The strain along [11-20] under uniaxial stress is sought at which the volume per atom of Zr2CN (R-3m) comes to 12.246 Å³, to within 0.007 Å³. Runs use PET-OMAD-S with UPET. The answer is limited to the computed settings, which are -2.25, -1.5, -0.75 and 0 %.

The search begins at −2.25 % with a result of 12.106 Å³.

The last result is too low. As stretching a crystal usually gives it more volume, the next candidate is −0.75 %, whose run gives 12.202 Å³.

The last two results, joined by a straight line, point to about −0.06 %. At 0 %, the nearest setting, the result is 12.248 Å³.

This value is close enough to 12.246 Å³, so no further runs are needed. Total: three runs.